**Selection from crystals that contain lithium by band gap**

One candidate at a time, the band gap of 13 crystals that contain lithium is calculated with PBEsol in ABINIT until one comes to 3.542 eV, within 0.100 eV. Previously calculated formation energy for each candidate:

```
candidate  structure  formation energy (eV/atom)
Li8S3O         Pm-3m                       -1.41
Li4HN         I4_1/a                       -0.44
LiTa2AgO6        R32                       -2.39
Li2CuP      P6_3/mmc                       -0.58
Na2Li2SO        R-3m                       -1.13
Li2HIO          Pnma                       -1.54
LiBeN         P2_1/c                       -0.95
Li4YNbO6          C2                       -2.64
LiH2BrO         Cmcm                       -1.37
Li2HfTeO6         R3                       -2.17
Li4YSbO6          C2                       -2.26
KLi3H8N4         I-4                       -0.53
Li4SiO4          P-1                       -2.43
```

In earlier results for crystals that contain lithium, the band gap is mostly smaller when the formation energy is higher. This is used to choose the next candidate.

Starting with LiTa2AgO6 gives a band gap of 1.987 eV.

The result falls short of the target. Next is a crystal with a lower formation energy, Li4YNbO6 (-2.64 eV/atom), which gives 3.495 eV.

It matches the target of 3.542 eV. Search complete after two runs.